Step by step: reaching a chosen density in Al2GaB3N6 (Amm2) by changing the pressure

Here we search for the pressure that gives Al2GaB3N6 (Amm2) a density of 3.291 g/cm³, with a tolerance of 0.010 g/cm³, by running PET-OMAD-S+D3(BJ) calculations in UPET 0.3.1. Runs are available at 0, 1, 2, 3 and 4 GPa and at no other settings.

A first calculation at 2 GPa yields 3.207 g/cm³. Our current value is too low. Because pressure raises the density, the next run uses 4 GPa, and the result is 3.339 g/cm³. A linear estimate from the last two runs points to about 3.3 GPa. The nearest setting available is 3 GPa, and there the result is 3.284 g/cm³. This result is close enough to the target, so the search stops after three runs.